The aim was to find the share of P replaced by Sb at which the maximum zone-centre vibration frequency of LaP (rock salt) reached 152 cm⁻¹, within 4 cm⁻¹. This was determined by calculations with PBEsol in VASP. Calculations could be carried out only at 0, 25, 50, 75 and 100 %.

A first calculation at 25 % yielded 192 cm⁻¹. The result exceeded the target, but one run alone did not indicate the direction. A second run at 75 % gave 154 cm⁻¹. The target of 152 cm⁻¹ was thereby met within the tolerance, and the search ended after two runs.